# Strain along [100] under uniaxial stress required for a target density in Si2GeSn2 (Imm2)

Target: a density of 4.591 g/cm³ for Si2GeSn2 (Imm2), within 0.005 g/cm³. Variable: strain along [100] under uniaxial stress. Method: r2SCAN in the unnamed code. The available settings are limited to -1.2, 0, +1.2 and +2.4 %.

The first run, at 0 %, gives 4.657 g/cm³.

The last result was too high. Given that stretching a crystal usually lowers its density, +2.4 % is chosen next. It yields 4.593 g/cm³.

This meets the target of 4.591 g/cm³ within tolerance, so no further runs are needed.